There are 8 crystals that contain hafnium to choose from. We look for one with a bulk modulus of 304.92 GPa, within 5.00 GPa. The bulk modulus is calculated with PET-OMat-S in UPET 0.3.1, one candidate at a time. For each candidate, the formation energy is already known from previous calculations. The table collects them.

```
candidate          formation energy (eV/atom)
HfNb3N4 (C2/c)                         −1.252
Hf3TiSi8 (C222)                        −0.475
Hf4AlInC2 (P-6m2)                      −0.738
ZrHf2CN2 (Imm2)                        −1.583
ZrHfTi2Si4 (Pm)                        −0.812
Hf6Ga2Re (P-62m)                       −0.297
HfAgGe (I4/mmm)                        −0.354
HfSi4GeN8 (I-4)                        −0.911
```

For crystals that contain hafnium, earlier results link two properties. A higher formation energy mostly comes with a lower bulk modulus. We pick candidates with this in mind.

We start with HfAgGe. The result is 114.26 GPa. Too low. We move to a lower formation energy and choose HfNb3N4 (−1.252 eV/atom). The result is 303.67 GPa. The result is close enough to the target. This crystal is the answer.